Goal: find the biaxial strain in the (0001) plane that brings the volume per atom of PdTe2 (CdI2 type) to 25.48 Å³, give or take 0.04 Å³. Method: PBE, code: GPAW. The setup allows runs at -2, -1, 0, +1 and +2 % and at nothing in between.

Starting point: 0 %, which gives 25.11 Å³. The current result is too low. It helps to recall that stretching a crystal usually gives it more volume. Following that, we moved to +1 %, with a result of 25.34 Å³. A linear estimate from the last two runs points to about +1.6 %. We run at the closest available setting, +2 %, and get 25.56 Å³. We stop here with no setting that works. The results for +1 % and +2 % lie on either side of 25.48 Å³, and these two settings are next to each other, so there is nothing in between to try. Neither is within the tolerance. The closest is +2 %, giving 25.56 Å³, and a straight line between the two results crosses the target at about +1.6 %.